Which biaxial strain in the (111) plane gives BaB6 (Pm-3m) a density of 4.400 g/cm³, within 0.010 g/cm³? Calculations with PET-OMat-S in UPET 0.3.1 settle this. Only -1.5, 0, +1.5 and +3 % are available as settings for the runs.

The first run, at 0 %, gives 4.295 g/cm³.

The current value is too low. Physics tells us that stretching a crystal usually lowers its density. On that basis we pick -1.5 % next and get 4.396 g/cm³. That is close enough to the target of 4.400 g/cm³, and the search ends.